The task is to identify, among 11 crystals that contain indium, one with a band gap of 0.85 eV within 0.03 eV. Calculations with MS2 in GPAW are carried out for one candidate at a time. Before the present calculations, PBE had been used to relax the crystal structures. Each candidate's mean atomic mass, known beforehand, is given in the following table.

| candidate | structure | mean atomic mass (u) |
|---|---|---|
| Al3InSbAs2P | Amm2 | 62.29 |
| GaIn2B3P3N3 | P31m | 38.89 |
| LiIn2Pd | Heusler | 85.75 |
| AlGaInB3P3N3 | P3 | 31.57 |
| AlInCu2O4 | P-3m1 | 41.61 |
| GaIn3S6 | R3 | 60.65 |
| Al3InAs2P2 | Pm | 50.94 |
| GaInSbAs | Pmm2 | 95.31 |
| TiInAs2 | P3m1 | 78.13 |
| LiIn2Ir | Heusler | 107.20 |
| Ga3In3SbP5 | Pm | 69.19 |

The choice among the candidates draws on earlier results for crystals that contain indium, in which those with a higher mean atomic mass mostly have a smaller band gap.

The first candidate is AlInCu2O4, whose band gap comes out as 0.52 eV. As the value is too low, the search moved to a lower mean atomic mass, taking AlGaInB3P3N3 (31.57 u). The outcome was 0.85 eV. This crystal is therefore the one sought, and the search is concluded after two runs.